Which of 13 crystals that contain nickel has a transverse speed of sound of 3.707 km/s, within 0.080 km/s? Calculations in UPET 0.3.1 with PET-OMAD-S answer this, one candidate after another.

The mean atomic mass of all candidates is already available. It is listed below.

```
candidate              mean atomic mass (u)
LiNi2P2 (I4/mmm)                      37.25
YNiSb (half-Heusler)                  89.79
NiAsSe (P2_13)                        70.86
Lu3YNi4Sb4 (P-43m)                   111.30
ScNiSb (half-Heusler)                 75.14
MgNiO3 (R-3)                          26.20
Ni3IrSi8 (Pm-3m)                      49.41
AlNiCu2 (P2/m)                        53.19
LuNi2 (cubic Laves)                   97.45
LiNiH2 (P4/mmm)                       16.91
Al3Ni (P-6m2)                         34.91
NiB (Pnma)                            34.75
Al2NiCu (P4/mmm)                      44.05
```

We use a rule from earlier results for crystals that contain nickel. In these crystals, the transverse speed of sound mostly falls as the mean atomic mass rises. So a higher mean atomic mass points to a lower transverse speed of sound.

NiB is the first candidate. It gives a transverse speed of sound of 3.883 km/s. This result is too high. A crystal with a higher mean atomic mass is tried next. That is Al2NiCu, with a mean atomic mass of 44.05 u. It gives 2.845 km/s. The last two results define a straight line. That line reaches the target at a mean atomic mass of about 36.33 u. Of the candidates left, LiNi2P2 is nearest (37.25 u). It yields 2.934 km/s. This result is too low. A crystal with a lower mean atomic mass is tried next. That is Al3Ni, with a mean atomic mass of 34.91 u. It gives 2.977 km/s. The closest result of the search was 3.883 km/s, found for NiB. By the guiding rule and the values obtained, the wanted mean atomic mass lies between 34.75 u and 34.91 u. None of the untried candidates reaches that range. The search ends at this point.